Zr2Ti3N5 (C2/m): setting the uniaxial stress by changing the strain along [001] under uniaxial stress

For Zr2Ti3N5 (C2/m), the strain along [001] under uniaxial stress is changed until the uniaxial stress is -6.66 GPa, within 0.80 GPa. All runs are done with PBE in VASP. Only the values -2.4, -1.2, +1.2 and +2.4 % can be sampled in the calculations.

The search begins at -2.4 %, which gives -8.15 GPa.

The value so far is too low. We know that more stretching needs more tensile stress. The next run therefore used +1.2 %. It gave 4.11 GPa.

The results at -2.4 % and +1.2 % bracket the target. A run at -1.2 %, between them, gives -4.08 GPa.

We found no setting that fits. -2.4 % and -1.2 % are neighbouring settings, and their results bracket the target of -6.66 GPa. Both fall outside the tolerance. -2.4 % gives the closest value, -8.15 GPa. A straight line between the two results meets the target at about -2.0 %.

The runs are collected in the table that follows, in the order they were carried out.

\begin{tabular}{lr}
\hline
strain (\%) & uniaxial stress (GPa) \\
\hline
-2.4 & -8.15 \\
1.2 & 4.11 \\
-1.2 & -4.08 \\
\hline
\end{tabular}